This entry searches 13 crystals that contain lanthanum for a volume per atom of 18.35 Å³. A deviation of 0.60 Å³ is accepted. Each candidate is calculated in turn with PBE in CP2K. Already known for all candidates is the mean atomic mass. It appears in the table.

| candidate | structure | mean atomic mass (u) |
|---|---|---|
| LaPd2 | P6/mmm | 117.25 |
| La4Ga2N5 | C2/m | 69.56 |
| LaYTi2O6 | P4/mmm | 41.95 |
| La2V2O9 | C2/m | 40.28 |
| NaLaTi2Se6 | P4/mmm | 73.15 |
| La2Ga4Pd3Ir | P4mm | 106.82 |
| LaRu4P12 | Im-3 | 53.82 |
| LaLu2YO6 | P-3m1 | 67.38 |
| LaHg2 | P6/mmm | 180.03 |
| LaAgO3 | cubic perovskite | 58.96 |
| LaY | R-3m | 113.91 |
| LaScB4C4 | P4/m | 27.51 |
| LaIn5Ir | P4/mmm | 129.32 |

For crystals that contain lanthanum, the mean atomic mass and the volume per atom tend to rise together. A higher mean atomic mass usually means a larger volume per atom. The search uses this pattern. The first candidate is LaIn5Ir. Its volume per atom comes out as 24.98 Å³. The target is lower. Hence La2Ga4Pd3Ir is tried, whose mean atomic mass is lower at 106.82 u. Its value is 20.03 Å³. The value is too high. The search moves to a lower mean atomic mass. For NaLaTi2Se6, with 73.15 u, the result is 25.14 Å³. The result for NaLaTi2Se6 moved away from the target. This runs against the rule of thumb. So the mean atomic mass is not all that counts. The search goes on. Since the value is too high, we try La2V2O9. Its mean atomic mass of 40.28 u is lower. The result is 13.66 Å³. If the last two results are joined by a straight line, the target corresponds to a mean atomic mass of roughly 53.71 u. Among those not yet calculated, LaRu4P12 (53.82 u) is nearest, and the result is 15.77 Å³. The linear estimate from the last two results is a mean atomic mass of roughly 70.38 u. La4Ga2N5, with 69.56 u, is the closest of those left, and its result is 18.16 Å³. This is the crystal sought. The search stops after six runs.